Selecting a crystal by volume per atom among crystals that contain fluorine

Target: a volume per atom of 21.6 Å³ within 0.5 Å³. Candidates: 15 crystals that contain fluorine. Calculations: SevenNet-0, SevenNet, one at a time.

Each candidate, with its mean atomic mass, which is already known:

```json
[
  {"candidate": "YHF", "structure": "half-Heusler", "mean atomic mass (u)": 36.3},
  {"candidate": "LiHg5O3F5", "structure": "R3m", "mean atomic mass (u)": 82.3},
  {"candidate": "Ag2F", "structure": "CdI2 type", "mean atomic mass (u)": 78.2},
  {"candidate": "Mn2ZnCoF8", "structure": "P2/m", "mean atomic mass (u)": 32.2},
  {"candidate": "Pb2SbF", "structure": "P4/mmm", "mean atomic mass (u)": 138.8},
  {"candidate": "MgSc4ZnN4F4", "structure": "F-43m", "mean atomic mass (u)": 28.7},
  {"candidate": "LaCN2F", "structure": "Cmcm", "mean atomic mass (u)": 39.6},
  {"candidate": "NaH6SO6F", "structure": "R3", "mean atomic mass (u)": 11.7},
  {"candidate": "BaSr3HF7", "structure": "Amm2", "mean atomic mass (u)": 44.5},
  {"candidate": "InBiOF5", "structure": "C2/m", "mean atomic mass (u)": 54.3},
  {"candidate": "ZnPb2F6", "structure": "I4/mmm", "mean atomic mass (u)": 66.0},
  {"candidate": "Li2Cu3F6", "structure": "C2/m", "mean atomic mass (u)": 29.0},
  {"candidate": "Zr6SnPbO8F12", "structure": "F-43m", "mean atomic mass (u)": 43.9},
  {"candidate": "Mg4Zn2CoNiF16", "structure": "P-1", "mean atomic mass (u)": 27.1},
  {"candidate": "NaTeH6O6F", "structure": "R3", "mean atomic mass (u)": 18.1}
]
```

For crystals that contain fluorine, earlier results indicate that mean atomic mass and volume per atom mostly rise together: a higher mean atomic mass usually means a larger volume per atom. The next candidate is picked on this basis.

1. Starting with LaCN2F, the volume per atom comes out as 13.5 Å³.
2. Since the last result is too low, the next candidate has a higher mean atomic mass: LiHg5O3F5, at 82.3 u, giving 16.2 Å³.
3. Too low, so a crystal with a higher mean atomic mass is next: Pb2SbF, with mean atomic mass 138.8 u. It gives 28.4 Å³.

No crystal found. The mean atomic mass sought lies between 82.3 u and 138.8 u, as follows from the results so far and the rule guiding the search. None of the remaining untried candidates has a mean atomic mass there. Closest value: 16.2 Å³, for LiHg5O3F5.